**Identifying, among crystals that contain selenium, a crystal of given band gap**

The aim is to identify, among 11 crystals that contain selenium, a crystal whose band gap is 0.70 eV within 0.05 eV. Candidates are calculated sequentially with PW91, using FLEUR MaX-R8.1. Geometries were taken from a prior relaxation with PBEsol. The table below gives the known mean atomic mass of every candidate.

```
candidate	structure	mean atomic mass (u)
Zn3Pb3Se5S	P3m1	103.72
NaSbSe2	R-3m	75.67
ZnSe	wurtzite	72.18
Cd4Hg2Te3Se3	P3m1	122.54
NaScSe2	R-3m	56.47
ZnPbSeS	R3m	95.90
Na2Sb2Te3Se	Pm	93.91
Eu2TeSe	P4/mmm	127.62
Be2TeSe	P-4m2	56.15
Pb5Se2S3	R-3m	129.01
Zr2SeN	R-3m	68.86
```

Within crystals that contain selenium, earlier results associate a higher mean atomic mass mostly with a smaller band gap, which guides the choice.

1. For the first candidate, Eu2TeSe, the band gap comes out as 0.00 eV.
2. This is below the target, so a crystal with a lower mean atomic mass is taken next: Na2Sb2Te3Se, with a mean atomic mass of 93.91 u. It gives 0.72 eV.

The result agrees with the target of 0.70 eV within the tolerance, and this crystal is therefore the one that was sought.